Search over shear strain between [001] and [100] for Si7GeSn2 (Imm2). Goal: mean nearest-neighbour distance 2.413 Å ± 0.001 Å. Each run uses PET-MAD-S 1.6 in UPET. Runs are available only at 0, +1.5, +3 and +4.5 %.

The search begins at 0 %, with a result of 2.428 Å.

Run one sat at the edge of the available settings and came out too high. With one side left to search, +1.5 % is next. Result: 2.423 Å.

The last two runs, joined by a straight line, put the target near +4.5 %. The run at +4.5 %, the closest setting available, gives 2.413 Å.

This is within tolerance. The search ends.